Step by step: reaching a chosen lattice parameter c in TiS (WC type) by changing the share of Ti replaced by Hf

Using PBEsol in VASP 6.6.1, we calculate the lattice parameter c of TiS (WC type) at several settings of the share of Ti replaced by Hf, looking for the one that gives 3.2180 Å within 0.0100 Å. Runs are available at 0, 12.5, 50, 75 and 100 % and at no other settings.

The first run, at 0 %, gives 3.1864 Å.

The value from the first run, made at the end of the range, is too low. The remaining settings all lie on one side, so 12.5 % comes next. It yields 3.2149 Å. That is within the tolerance, and no further runs are needed.